**Finding the biaxial strain in the (001) plane that gives Mn5Pt2Re (P4/mmm) a chosen maximum atomic spin moment**

This search uses PBE in the unnamed code to find the biaxial strain in the (001) plane at which Mn5Pt2Re (P4/mmm) reaches a maximum atomic spin moment of 2.991 μB within 0.020 μB. Only a fixed set of settings is available for the runs, namely -3, -1.5, 0, +1.5 and +3 %.

A first run at 0 % returns 3.095 μB.

The result lies above the target, but from a single run the right direction is unknown. A run at −3 % gives 2.913 μB.

Assuming the result changes linearly through the last two runs, the target lies at about −1.7 %. Using the nearest possible setting, −1.5 %, we obtain 3.005 μB.

This meets the target within the tolerance, and the search stops here. All together, three runs were made.